Which of these 15 films that contain nitrogen has an ionisation energy of 4.81 eV, within 0.10 eV? I answered this with PBE calculations in Quantum ESPRESSO 7.5, one candidate after another.

Below is the mean nearest-neighbour distance of each candidate, taken from earlier calculations.

| candidate | crystal structure | film | mean nearest-neighbour distance (Å) |
|---|---|---|---|
| Sc4InN5(001) | I4/m | 6.8 Å | 2.209 |
| AlN(0001) | P6_3/mmc | 10.5 Å | 1.915 |
| HfAlN2F(11-20) | P-6m2 | 11.6 Å | 1.876 |
| SrZn2N2(11-20) | P-3m1 | 5.4 Å | 2.144 |
| LuN(001) | rock salt | 7.1 Å | 2.295 |
| Li2CN2(100) | I4/mmm | 7.4 Å | 1.548 |
| MgSiN2(100) | Pna2_1 | 10.6 Å | 1.790 |
| ZnGeN2(11-20) | R3m | 9.7 Å | 1.865 |
| YSc2N3(010) | Immm | 4.7 Å | 2.169 |
| ScAlGaN3(11-20) | P3m1 | 4.6 Å | 1.983 |
| SiGeN2O(100) | P2_1 | 9.7 Å | 1.691 |
| GaN(10-10) | wurtzite | 8.4 Å | 1.893 |
| Ti2N2O(010) | Cc | 10.3 Å | 1.885 |
| AlBN2(11-20) | P3m1 | 4.3 Å | 1.578 |
| Ge2N2O(010) | Cmc2_1 | 5.8 Å | 1.774 |

I rely on a trend seen in earlier results for films that contain nitrogen: those with a larger mean nearest-neighbour distance mostly have a lower ionisation energy. Starting with Sc4InN5(001), I obtain an ionisation energy of 3.94 eV. The value falls short, so the next candidate is ScAlGaN3(11-20), with the smaller mean nearest-neighbour distance of 1.983 Å. I get 4.08 eV. That is too low, so I take a crystal with a smaller mean nearest-neighbour distance: HfAlN2F(11-20), with 1.876 Å. It gives 4.05 eV. The result for HfAlN2F(11-20) moved away from the target, against the rule of thumb, so the mean nearest-neighbour distance is not all that counts. I continue the search. To bring the value up I go to a smaller mean nearest-neighbour distance: SiGeN2O(100) at 1.691 Å gives 6.74 eV. Drawing a straight line through the two most recent results, the target corresponds to a mean nearest-neighbour distance of roughly 1.824 Å. Of the candidates left, MgSiN2(100) (1.790 Å) is nearest, and its result is 4.78 eV. This crystal meets the target within the tolerance, and I stopped after five runs.